# Selection of crystals that contain arsenic with a given band gap

The aim is to find, among 11 crystals that contain arsenic, one with a band gap of 0.75 eV within 0.10 eV. Candidates are calculated one after the other with MS2 in VASP 6.6.1. The structures used here had been relaxed with r2SCAN in a previous step. The following table lists the mean atomic mass of each candidate, which is already available.

```
candidate            mean atomic mass (u)
InAsO4 (P3_121)                     42.29
Al3InAs4 (I-42m)                    61.93
Al3Ga3Sb4As2 (Cm)                   77.25
AlGa2SbAs2 (Cm)                     73.01
Rb2KAsF6 (Fm-3m)                    39.89
Nb2AsP (Pc)                         72.93
Mg2Hg2Ge3PbAs8 (C2)                 92.14
Nb6AsC5 (P-31m)                     57.70
TaNbAsP (Cm)                        94.94
BaCu2As2 (I4/mmm)                   82.85
TaNb2AsO10 (Pm)                     42.98
```

For crystals that contain arsenic, earlier results indicate that the band gap is mostly smaller where the mean atomic mass is higher. The choice of candidates follows this. The first candidate is BaCu2As2, with a band gap of 0.00 eV. The value is too low, so we turn to AlGa2SbAs2, whose mean atomic mass is lower at 73.01 u. Its result is 0.96 eV. Joining the last two results by a straight line gives about 75.16 u as the mean atomic mass for the target. Al3Ga3Sb4As2, with 77.25 u, is nearest among those left and gives 0.72 eV. This crystal satisfies the tolerance and is the one looked for, and the search concludes after three runs.